Among 13 films that contain aluminium, one is sought whose ionisation energy equals 5.56 eV to within 0.04 eV. Calculations with WC in SIESTA are made for a single candidate at a time. Structural relaxation was carried out separately, with PBE, before the present calculations were run.

The band gap of each candidate is known from earlier calculations and is listed below.

```
candidate          crystal structure                    film  band gap (eV)
YSc3Al2In3N9(010)                  –  7 Å, Al at the surface            0.8
AlGaInP3(010)                     Cm                   4.0 Å            2.0
AlP(110)                 zinc blende                   9.7 Å            0.9
YAlO3(11-20)                    R-3c                  10.6 Å            4.0
Ga3AlN4(010)                      Cm                   4.8 Å            1.4
AlCuH4(100)                     Cmmm                   5.9 Å            0.6
AlInCdO4(11-20)                  R3m                   8.4 Å            1.1
ZnAlInO4(11-20)                  R3m                   4.9 Å            1.2
GaAlAs2(11-20)                   R3m                  12.2 Å            1.0
AlBSbAs(11-20)                   R3m                   3.9 Å            1.2
AlInCu2O4(010)                  C2/m                   4.6 Å            0.4
GaAlP2(11-20)                    R3m                   7.8 Å            1.3
AlGa2P3(11-20)                  P3m1                   3.9 Å            2.0
```

Previous results show a tendency, within films that contain aluminium, for a larger band gap to go with a higher ionisation energy. This informs the order in which candidates are examined.

YSc3Al2In3N9(010) is taken first, and its ionisation energy is 4.65 eV. Since the result is below the target, AlGaInP3(010) is chosen next for its larger band gap of 2.0 eV. Its result is 5.56 eV. This crystal is therefore the one being looked for.